Goal: find the biaxial strain in the (0001) plane at which the volume per atom of MgZnPI (P3m1) reaches 28.25 Å³, within 0.07 Å³. We run PBEsol calculations in VASP. The setup allows runs at -0.8, 0, +0.8 and +1.6 % and at no other settings.

At 0 % the calculation returns 27.79 Å³. So far the value is too low, and stretching a crystal usually gives it more volume. This points to +0.8 % as the next setting. It gives 28.11 Å³. We continue in the same direction, to +1.6 %, since the last step falls short. Result: 28.45 Å³. The target of 28.25 Å³ lies between the results for +0.8 % and +1.6 %, which are neighbouring settings, but neither result falls within the tolerance. The closest is +0.8 %, with 28.11 Å³. A straight line between the two results reaches the target at about +1.13 %. The search ends without a match.